At what biaxial strain in the (0001) plane does the density of CdHgSeS (R3m) reach 6.765 g/cm³, to within 0.010 g/cm³? In this example we answer that question with Stillinger-Weber calculations in LAMMPS 22 Jul 2025. Only the following settings are available for the runs: -3, -2, -1 and 0 %.

We begin at 0 %, which gives 6.677 g/cm³. With the value currently too low, we can use the fact that stretching a crystal usually lowers its density. This points us to −2 %, which gives 6.851 g/cm³.

The last two runs define a straight line, which crosses the target near −1.0 %. The closest setting on offer is −1 %. It gives 6.763 g/cm³. The result is close enough to the target value of 6.765 g/cm³, so no further runs are needed.